Among 11 crystals of space group C2/m, we search for one whose Fermi velocity equals 2.60 ×10⁵ m/s to within 0.20 ×10⁵ m/s. Each candidate is calculated in turn with PBE in GPAW.

Earlier calculations give the mean nearest-neighbour distance of each candidate, as listed in the following table.

| candidate | mean nearest-neighbour distance (Å) |
|---|---|
| V2H | 1.799 |
| CuInS2 | 2.521 |
| GaAuTe2 | 2.911 |
| FeNi2Pt | 2.558 |
| Cu2PdPt | 2.663 |
| InSb | 3.281 |
| RhRu | 2.675 |
| AuSbS2 | 2.641 |
| CoRh | 2.553 |
| InCuTe2 | 2.851 |
| AlCu2Pt | 2.593 |

Earlier results for crystals of space group C2/m show that those with a larger mean nearest-neighbour distance mostly have a higher Fermi velocity. This trend guides the choice among the candidates.

A first calculation on RhRu yields 4.96 ×10⁵ m/s. Being above the target, this result leads us to CoRh, which has a smaller mean nearest-neighbour distance of 2.553 Å. The calculation returns 2.59 ×10⁵ m/s. This crystal is therefore the one being looked for, and the search stops.